**Selecting among strontium-doped crystals that contain oxygen a crystal with a chosen gap between filled and empty levels**

This section shows how to search a set of 9 strontium-doped crystals that contain oxygen for a gap between filled and empty levels of 2.321 eV, within 0.100 eV. The gap between filled and empty levels of each candidate is calculated in turn with r2SCAN+rVV10 in the unnamed code. For each candidate, the change in volume per atom is known from earlier calculations and is shown below.

\begin{tabular}{lrrr}
\hline
candidate & crystal structure & defect & change in volume (\%) \\
\hline
LaYO3 & R32 & Sr-doped, cell of 30 atoms & 1.61 \\
BaTiO3 & P4mm & Sr-doped, cell of 40 atoms & -1.01 \\
PbTiO3 & P4mm & Sr-doped, cell of 40 atoms & 8.76 \\
BaCaTi2O6 & Amm2 & Sr-doped, cell of 40 atoms & -2.01 \\
CaHf2PbO6 & Imm2 & Sr-doped, cell of 40 atoms & 0.77 \\
Ba3MoO6 & C2/m & Sr-doped, cell of 40 atoms & -1.67 \\
MgVO2 & C2/m & Sr-doped, cell of 32 atoms & 4.95 \\
Ba3HfTi2O9 & Pmm2 & Sr-doped, cell of 30 atoms & -1.29 \\
K3TaO8 & I-42m & Sr-doped, cell of 24 atoms & -0.77 \\
\hline
\end{tabular}

For strontium-doped crystals that contain oxygen, earlier results suggest a simple rule: where the change in volume per atom is larger, the gap between filled and empty levels is mostly smaller. We let this rule guide the search.

To begin with, we calculate Sr-doped Ba3HfTi2O9 and find a gap between filled and empty levels of 2.630 eV.

The result exceeds the target. Following the rule of thumb, we move to a larger change in volume per atom and calculate Sr-doped K3TaO8, whose change in volume per atom is −0.77 %. The result is 0.000 eV.

The result lies below the target. We therefore turn to Sr-doped BaTiO3, which has a smaller change in volume per atom of −1.01 %, and obtain 2.239 eV.

This is the crystal we were looking for, and the search ends here after three runs.